Goal: find the pressure at which the lattice parameter a of GeSn3C2 (P3m1) reaches 3.416 Å, within 0.008 Å. Calculations with PET-OMAD-S in UPET 0.3.1 are used to answer this. Available settings for the runs: 0, 4, 8 and 12 GPa, and no others.

The search starts at 0 GPa, which gives 3.566 Å.
With the value too high and the fact that pressure usually shortens the lattice parameters, 8 GPa is the next setting to run. It yields 3.457 Å.
A straight line through the last two runs reaches the target near 11.0 GPa. The nearest available setting is 12 GPa, which gives 3.414 Å.
That is within tolerance, so the search stops here.

For reference, here are the runs above in the sequence they were carried out.

```
pressure (GPa)  a (Å)
0               3.566
8               3.457
12              3.414
```